The aim is to find the biaxial strain in the (0001) plane at which GaSb (wurtzite) has a volume per atom of 29.600 Å³ (tolerance 0.080 Å³). Calculations were run with PBEsol in SIESTA 5.4.2. The available settings are limited to 0, +1.2, +2.4 and +3.6 %.

At 0 %, the starting point, the result is 29.091 Å³.

The value so far is too low. Since stretching a crystal usually gives it more volume, the next run used +2.4 %, which gave 30.165 Å³.

Drawing a straight line through the last two results puts the target near +1.1 %. At +1.2 %, the nearest setting available, the value is 29.635 Å³.

The result falls within the tolerance, which completes the search.